The basal-plane lattice thermal conductivity at 300 K of crystals of two elements: a search for a set value

We search among 12 crystals of two elements for one with a basal-plane lattice thermal conductivity at 300 K of 87.0 W/(m K). A difference of 10.0 W/(m K) is allowed. Each candidate is calculated in turn with PBEsol in Quantum ESPRESSO 7.5.

Below is the transverse speed of sound of each candidate, as found in earlier calculations.

```
candidate           transverse speed of sound (km/s)
ZnF2 (rutile)                                   2.67
MgSe (NiAs type)                                2.89
Y2O3 (P-3m1)                                    3.01
ZrO2 (P4_2/nmc)                                 3.51
BAs (wurtzite)                                  4.98
ZnTe (zinc blende)                              2.05
AlN (P4_2/mnm)                                  5.56
BeO (wurtzite)                                  7.15
CdTe (wurtzite)                                 1.53
MgO (wurtzite)                                  3.81
ZnSe (wurtzite)                                 2.28
LiO (P6_3/mmc)                                  4.72
```

Earlier results for crystals of two elements show a pattern. Those with a higher transverse speed of sound mostly have a higher basal-plane lattice thermal conductivity at 300 K. We use this to choose the next candidate.

The first candidate is AlN. Its basal-plane lattice thermal conductivity at 300 K comes out as 191.0 W/(m K). This is too high. So we pick a crystal with a lower transverse speed of sound: BAs, with 4.98 km/s. It gives 983.1 W/(m K). Against the rule of thumb, BAs takes us away from the target. The transverse speed of sound is not the only factor. The search continues. Since the value exceeded the target, the next candidate was CdTe, with a lower transverse speed of sound of 1.53 km/s. Its result was 4.6 W/(m K). A linear estimate through the two most recent results gives a transverse speed of sound of about 1.82 km/s. Of the candidates still available, ZnTe lies nearest at 2.05 km/s, and its result is 22.8 W/(m K). The straight line through the last two results reaches the target at a transverse speed of sound of about 3.88 km/s, and MgO (3.81 km/s) is closest among those left. It gives 87.1 W/(m K). This is the crystal we want. It took five runs to find it.